Finding the biaxial strain in the (001) plane at which NaAlSi (P4/nmm) reaches a wanted volume per atom

I search for the biaxial strain in the (001) plane at which the volume per atom of NaAlSi (P4/nmm) comes to 19.92 Å³, accepting a deviation of 0.06 Å³. Each run is a PBEsol calculation in the unnamed code. The settings available to me are -2, -1, 0, +1 and +2 %, and nothing in between.

A first run at +2 % yields 21.09 Å³. 0 % is the next setting I try, because the value is too high and stretching a crystal usually gives it more volume. It yields 20.52 Å³. A straight line through the last two runs reaches the target at about -2.1 %. The nearest available setting is -2 %, which gives 19.94 Å³. This satisfies the tolerance, so no further run is needed.

The following table gathers the runs in sequence, from the first to the last.

```json
[
  {"strain (%)": 2, "volume per atom (Å³)": 21.09},
  {"strain (%)": 0, "volume per atom (Å³)": 20.52},
  {"strain (%)": -2, "volume per atom (Å³)": 19.94}
]
```